At which thickness of a film with (001) faces does the work function of W (bcc) reach 4.023 eV, within 0.004 eV? This is determined by calculations with RPBE in VASP 6.6.1. The crystal structures had been relaxed beforehand with PBE. Runs are possible only at the following settings: 4.8, 9.6, 14.3 and 19.1 Å.

The first run is made at 19.1 Å. Result: 3.986 eV. With the first value too low and the first setting already at the edge of the range, all remaining candidates lie on one side. The run at 14.3 Å followed, giving 3.991 eV.

The value moved toward the target without reaching it. At 9.6 Å, further along, 4.024 eV is obtained. This is within the tolerance, and the search ends.